At what biaxial strain in the (0001) plane does the volume per atom of CrMoN2 (P6_3/mmc) equal 9.479 Å³ to within 0.020 Å³? This is determined by r2SCAN calculations in VASP. Runs can be performed at 0, +1.2, +2.4 and +3.6 %, and at no other setting.

At 0 % the calculation yields 9.011 Å³.
The setting +1.2 % is chosen next, since the value so far is too low and stretching a crystal usually gives it more volume. The calculation at +1.2 % gives 9.161 Å³.
Assuming a straight line through the last two results, the target lies near +3.7 %. The run is made at the closest available setting, +3.6 %, and gives 9.476 Å³.
The tolerance is met, and no further runs are needed. The search took three runs.